Finding the pressure for a target volume per atom in CdS (zinc blende)

For CdS (zinc blende), the pressure is varied until the volume per atom reaches 24.4 Å³, within 0.1 Å³. Each value comes from PBEsol in VASP 6.6.1. Runs are restricted to 0, 1, 2 and 4 GPa, and no other settings can be requested.

The first run, at 0 GPa, gives 24.8 Å³.

Pressure lowers the volume per atom. With the value so far too high, the search continues at 1 GPa, which yields 24.4 Å³.

The result lies within the tolerance, and the search ends after two runs.